We look for a surface energy of 0.287 J/m², within 0.040 J/m², among 15 films with (10-10) faces that contain tin. Each candidate is calculated separately. The method is MACE-MPA-0, the program MACE 0.3.16.

Below is the mean nearest-neighbour distance of each candidate, as found in earlier calculations.

| candidate | crystal structure | film | mean nearest-neighbour distance (Å) |
|---|---|---|---|
| CuAu5Sn6(10-10) | P-3m1 | 3.8 Å | 2.76 |
| SiSnC2(10-10) | P6_3mc | 14.5 Å | 1.95 |
| AuSn(10-10) | NiAs type | 11.5 Å | 2.84 |
| Sn3Se2S(10-10) | P-3m1 | 3.6 Å | 2.70 |
| Ni6Cu2AuSn3(10-10) | P-3m1 | 10.9 Å | 2.52 |
| CoSn(10-10) | P6/mmm | 14.9 Å | 2.57 |
| InSn(10-10) | NiAs type | 12.0 Å | 3.08 |
| Cu3AuSn4(10-10) | P-3m1 | 11.0 Å | 2.63 |
| CuSn(10-10) | NiAs type | 14.2 Å | 2.62 |
| YAuSn(10-10) | P6_3mc | 4.1 Å | 2.83 |
| Sn3Te2Se(10-10) | P-3m1 | 7.6 Å | 2.93 |
| CuPd3Sn4(10-10) | P-3m1 | 10.7 Å | 2.69 |
| Sn3Te2S(10-10) | P-3m1 | 15.0 Å | 2.90 |
| NiAuSn2(10-10) | P-3m1 | 10.9 Å | 2.64 |
| Sn3N4(10-10) | P6_3/m | 7.6 Å | 2.03 |

Earlier results hold a useful hint for films with (10-10) faces that contain tin. Those with a larger mean nearest-neighbour distance tend to have a lower surface energy. So the mean nearest-neighbour distance guides the search.

1. Our first choice is Cu3AuSn4(10-10). The calculated surface energy is 0.582 J/m².
2. The result is too high. A crystal with a larger mean nearest-neighbour distance should help. We choose YAuSn(10-10), at 2.83 Å, and get 1.059 J/m².
3. The rule of thumb did not work for YAuSn(10-10). Its result lies further from the target. The mean nearest-neighbour distance is only part of the story. We go on. Because the last result is too high, the search moves to a crystal with a larger mean nearest-neighbour distance, namely InSn(10-10) (3.08 Å). The result is 0.287 J/m².

With this crystal the search is complete.